# Finding the strain along [100] under uniaxial stress at which ZrV4N5 (Immm) reaches a wanted mean nearest-neighbour distance

Using VASP with PBEsol, we search for the strain along [100] under uniaxial stress at which the mean nearest-neighbour distance of ZrV4N5 (Immm) equals 2.023 Å, allowing 0.001 Å. Runs can be performed at -1.2, 0, +1.2 and +2.4 %, but not at any intermediate setting.

The first calculation, at 0 %, yields 2.029 Å.

Given that stretching a crystal usually moves its atoms apart, we step from a result that is too high to -1.2 %. There we find 2.023 Å.

This is within the tolerance, so the search ends here after two runs.